# Setting the mean nearest-neighbour distance of MnGa3Co3Pb (R3) by biaxial strain in the (0001) plane

Calculations with PBEsol in GPAW determine at which biaxial strain in the (0001) plane the mean nearest-neighbour distance of MnGa3Co3Pb (R3) reaches 2.4270 Å, to within 0.0020 Å. No setting other than -2, -1, 0, +1 and +2 % can be run.

A first calculation at 0 % returns 2.4355 Å. It is known that stretching a crystal usually moves its atoms apart. The value so far is too high, so the search continues with -2 %, which yields 2.4200 Å. A straight line through the two latest results meets the target near -1.1 %, so the next run uses -1 % and gives 2.4276 Å. This matches the target within the tolerance. The search ends here, after three runs.